Which thickness of a film with (001) faces brings LiAlO2 (P4_12_12) to the desired ionisation energy

The task was to determine the thickness of a film with (001) faces that brings the ionisation energy of LiAlO2 (P4_12_12) to 6.355 eV within 0.001 eV. I used PBEsol in the unnamed plane-wave code for this. Runs are possible only at the following settings: 4.7, 7.8, 11 and 14.1 Å.

A first run at 11 Å gave a value of 6.352 eV. This value is too low. As one run does not show which way to go, I tried 7.8 Å next, which gave 6.330 eV. The direction was wrong. A run on the other side, at 14.1 Å, gave 6.355 eV. With this result the target is met within the tolerance, after three runs.